Problem: which of 12 crystals of space group Imm2 has a Young's modulus of 90.7 GPa, within 7.0 GPa? The Young's modulus is calculated with PBEsol in VASP, one candidate at a time.

Given data: the mean nearest-neighbour distance of every candidate, taken from earlier calculations.

| candidate | mean nearest-neighbour distance (Å) |
|---|---|
| Ga2InSbAs2 | 2.5171 |
| Ga2InP3 | 2.3807 |
| Al4InAs2P3 | 2.4138 |
| Al2GaSbAs2 | 2.4873 |
| Al3B2As3P2 | 2.2219 |
| Mg3Te2Se | 2.6477 |
| ZrHfTiSiO8 | 1.8772 |
| AlCuPt | 2.6092 |
| AlGa2AsN2 | 2.0088 |
| MgCd4Se4S | 2.5837 |
| Si2N2O | 1.6707 |
| Al2Ga3Sb4As | 2.6024 |

Guide for the choice: in earlier results for crystals of space group Imm2, the Young's modulus is mostly lower where the mean nearest-neighbour distance is larger.

For Al2Ga3Sb4As, the first candidate, the calculation gives 80.0 GPa. That is too low, so a crystal with a smaller mean nearest-neighbour distance comes next: MgCd4Se4S, with a mean nearest-neighbour distance of 2.5837 Å. It gives 42.6 GPa. The result for MgCd4Se4S moved away from the target, against the rule of thumb, so mean nearest-neighbour distance is not all that counts. The search continues. Since the value is too low, the search moves to a smaller mean nearest-neighbour distance. The choice is Ga2InP3 (2.3807 Å), which gives 112.4 GPa. Next comes Al4InAs2P3, whose mean nearest-neighbour distance of 2.4138 Å is nearest to 2.4438 Å, where a straight line through the last two results reaches the target. It gives 101.7 GPa. Since the value is too high, the search moves to a larger mean nearest-neighbour distance. The choice is Al2GaSbAs2 (2.4873 Å), which gives 92.0 GPa. That matches the target of 90.7 GPa, and the search stops after five runs.